Screening of crystals that contain aluminium for volume per atom

Which of 12 crystals that contain aluminium has a volume per atom of 9.4 Å³, within 0.5 Å³? The volume per atom is calculated for one candidate at a time with SevenNet-l3i5 in SevenNet 0.13.0.

The candidates, with their known mean atomic mass:

| candidate | mean atomic mass (u) |
|---|---|
| AlGa2BAs2N2 (Pm) | 44.4 |
| AlNiRu2 (Heusler) | 72.0 |
| Sr2AlBiO6 (Fm-3m) | 50.7 |
| Al3InO6 (R3) | 29.2 |
| AlTlSb2 (P-4m2) | 118.7 |
| Al4GaInN6 (Cm) | 31.4 |
| Al3InPN3 (Pm) | 33.6 |
| HfNbAlC (P6_3mc) | 77.6 |
| ScAl (CsCl type) | 36.0 |
| VAl3N (Pm-3m) | 29.2 |
| Al2BSb2As (P3m1) | 63.9 |
| TaAlCo2 (Heusler) | 81.4 |

Among crystals that contain aluminium, a higher mean atomic mass has mostly gone with a larger volume per atom in earlier results. The choice of candidates follows this rule.

1. AlTlSb2 is taken first and gives 34.3 Å³.
2. To lower the result, Al3InO6, with a lower mean atomic mass of 29.2 u, is calculated next: 9.7 Å³.

This crystal meets the criterion, and the search concludes after two runs.